# In2AsP (P-4m2): volume per atom as a function of share of In replaced by Al

The question addressed was at what share of In replaced by Al the volume per atom of In2AsP (P-4m2) would be 23.263 Å³, with a tolerance of 0.300 Å³. It was answered by a series of SevenNet-l3i5 calculations in SevenNet. Only the settings 0, 25, 50, 75 and 100 % were accessible to the calculations.

At 100 %, the initial calculation yielded 22.007 Å³. Since the first run already lay at an end of the range and fell below the target, the remaining choices lay on a single side. The search moved to 75 %, where the result was 23.448 Å³. This met the target of 23.263 Å³ within the tolerance, and no further runs were made.